Which biaxial strain in the (001) plane brings the mean nearest-neighbour distance of Si5Sn (Imm2) to 2.405 Å, within 0.001 Å, was established by successive GFN1-xTB calculations with tblite 0.8.0. Only the settings -3, -2, -1 and 0 % can be examined, as the runs are restricted to these values.

A first run at -2 % produces 2.411 Å.

Because stretching a crystal usually moves its atoms apart, a result that is too high points to the side of the range where -3 % lies, and the run at that setting gave 2.405 Å.

This lies within the tolerance, and the search ended there.